Films that contain phosphorus: screening by electron affinity

Target electron affinity: 4.16 eV, within 0.08 eV. Candidates: 13 films that contain phosphorus. Calculated one by one, r2SCAN, GPAW 26.7.0. Known from earlier runs: the band gap of each candidate. See the table.

```
candidate,crystal structure,film,band gap (eV)
BaCdPF(100),P4/nmm,8.7 Å,1.4
Al4InSb4P(100),I-4,19.2 Å,0.8
Cd2PCl(11-20),R3m,4.3 Å,2.2
TaNbAsP(010),Pc,9.6 Å,0.0
Al3AsPN(010),Imm2,3.7 Å,1.6
MgGeP2(110),I-42d,6.1 Å,0.8
Al3As2P(110),–,"12 Å, P at the surface",1.4
In3AsP2(010),Imm2,12.6 Å,1.1
Mg2PCl(11-20),P-6m2,9.0 Å,2.4
AlInAsP(11-20),P3m1,4.1 Å,2.3
ZnSiAsP(010),Cc,3.9 Å,1.5
Mg3P2(111),Pn-3m,3.5 Å,1.7
Al2InBP4(11-20),P3m1,5.6 Å,0.6
```

Among films that contain phosphorus, earlier results link a larger band gap to a smaller electron affinity in most cases. The choice follows this.

Cd2PCl(11-20) first. Result: 3.61 eV. Under target, so smaller band gap next. Candidate Mg3P2(111), band gap 1.7 eV. Result: 2.60 eV. Mg3P2(111) does not follow the rule. Other factors besides band gap matter. Going on. Under target, so smaller band gap next. Candidate Al2InBP4(11-20), band gap 0.6 eV. Result: 4.67 eV. Too high. Next comes In3AsP2(010), whose band gap is larger at 1.1 eV. Its result is 4.12 eV. So this crystal meets the target of 4.16 eV. Search finished after four runs.